Calculations with LDA, performed in CP2K, were used to establish at which biaxial strain in the (110) plane the volume per atom of NaAlSi (P4/nmm) came to 19.760 Å³ within a tolerance of 0.030 Å³. Runs were possible only at the following settings: -1, -0.5, 0 and +1 %.

At 0 %, the initial calculation yielded 19.876 Å³.

The current value was too high, and because stretching a crystal usually gives it more volume, the search turned to the side this implied. At -0.5 % the result was 19.752 Å³.

This value satisfied the tolerance set for the target, and the search finished after two runs in total.